At which strain along [001] under uniaxial stress does the volume per atom of Al3Ga3As5N (Pm) reach 20.526 Å³, within 0.020 Å³? This section answers the question with GFN1-xTB calculations in tblite. Calculations are available only at -2.4, -1.2, 0, +1.2 and +2.4 %.

At 0 %, the starting point, the value is 20.620 Å³. It is known that stretching a crystal usually gives it more volume. Given a result that is too high, the search continued with −1.2 %, which gave 20.531 Å³. The result is close enough to 20.526 Å³ to lie within the tolerance, so the search stops here.